Dependence of the mean nearest-neighbour distance of GaIn3O6 (R3) on share of In replaced by Bi

The aim was to find the share of In replaced by Bi for which the mean nearest-neighbour distance of GaIn3O6 (R3) equals 2.134 Å within 0.003 Å. All runs used PBE in VASP. Calculations are available only at the following settings: 0, 33.3, 66.7 and 100 %.

The search started at 66.7 % with a result of 2.109 Å. The result is too low. Because one run does not reveal the trend, a further calculation at 33.3 % was carried out, giving 2.106 Å.

The last step went in the wrong direction, so the next run was made on the other side, at 100 %. It gives 2.135 Å. The tolerance is thus satisfied, and the search terminates after three runs.